For Al7Cu3Ir2Ru2 (P4mm), the biaxial strain in the (100) plane is sought at which the in-plane stress equals -2.9 GPa within a tolerance of 0.6 GPa. The in-plane stress is calculated with PBE using VASP. Calculations are available only at -2.4, -1.2, +1.2 and +2.4 %.

Initially, a run is made at -2.4 %. It returns -6.4 GPa. More stretching needs more tensile stress, as is known. As the value so far is too low, the search continues with -1.2 %, which produces -3.3 GPa. The result meets the target of -2.9 GPa within the tolerance, so the search stops after two runs.